We looked for a crystal with a density of 12.593 g/cm³, within 0.400 g/cm³, among 12 crystals that contain copper. Each candidate was calculated in turn with PET-OMAD-S in UPET 0.3.1.

The values of the mean atomic mass, known in advance for each candidate, are collected below.

<table>
<tr><th>candidate</th><th>structure</th><th>mean atomic mass (u)</th></tr>
<tr><td>TaCuS2</td><td>P6_3mc</td><td>77.15</td></tr>
<tr><td>InCu3Ag2Sn2</td><td>Pm</td><td>94.83</td></tr>
<tr><td>TiCu6Mo</td><td>Pmm2</td><td>65.64</td></tr>
<tr><td>K3NaCu4Mo4N8</td><td>I-4m2</td><td>44.52</td></tr>
<tr><td>CuAgSn</td><td>I4mm</td><td>96.71</td></tr>
<tr><td>Cu7Pd</td><td>Pmm2</td><td>68.91</td></tr>
<tr><td>CuPt3</td><td>Cmmm</td><td>162.20</td></tr>
<tr><td>AlCuRu</td><td>half-Heusler</td><td>63.87</td></tr>
<tr><td>ZnCuAgSnTe4</td><td>Aem2</td><td>108.24</td></tr>
<tr><td>Cu3Au3Sn2</td><td>Amm2</td><td>127.37</td></tr>
<tr><td>CuIr</td><td>P4/mmm</td><td>127.88</td></tr>
<tr><td>AlCu6Pb</td><td>Pmm2</td><td>76.93</td></tr>
</table>

Previous results had indicated that, among crystals that contain copper, a higher mean atomic mass usually meant a higher density, and candidates were chosen with this in view.

The first candidate was InCu3Ag2Sn2, whose density came out at 9.008 g/cm³.

The value lay below the target. The next candidate therefore had a higher mean atomic mass: Cu3Au3Sn2, with 127.37 u, which gave 12.772 g/cm³.

The crystal examined last was accordingly the one being looked for.